Among 10 crystals of four elements, one is sought whose longitudinal speed of sound lies within 0.100 km/s of 2.352 km/s. Candidates are calculated one after the other, using PET-MAD-S 1.6 in UPET.

The mean atomic mass of each candidate is already known and listed below.

```
candidate    structure  mean atomic mass (u)
In4AsPN2         P-42m                 74.15
ScAl3In4N8          Cm                 43.58
Na3LiGa4S8         P-4                 38.21
CsSnI2Br          Pmmm                117.06
CsKPdF6          F-43m                 43.60
Rb2SI3Br3          R3m                 91.49
Al2In2SbAs3         Pm                 78.77
Sn4TeSe2S5          Cm                 76.72
Ga3InSb2P2         R3m                 78.68
ZnCu2SiS4          I-4                 43.60
```

Among crystals of four elements, those with a higher mean atomic mass mostly have a lower longitudinal speed of sound. The search uses this as a guide. The first run is for Ga3InSb2P2. Its longitudinal speed of sound is 4.503 km/s. The result is above the target. The next candidate should have a higher mean atomic mass. CsSnI2Br, at 117.06 u, gives 2.325 km/s. This crystal is the match. The search took two runs.